**Setting the lattice parameter a of HfAl2PbO6 (P4/mmm) by means of pressure**

The task is to find the pressure at which the lattice parameter a of HfAl2PbO6 (P4/mmm) reaches 3.721 Å, within 0.002 Å. Calculations with RPBE in VASP 6.6.1 answer this. Calculations are available only at 0, 2, 4 and 6 GPa.

The search starts at 0 GPa. The result is 3.746 Å. A result that is too high calls for a change of setting. The change is chosen because pressure usually shortens the lattice parameters. 4 GPa is taken next. It yields 3.722 Å. The result matches the target of 3.721 Å within the tolerance. No further run is needed.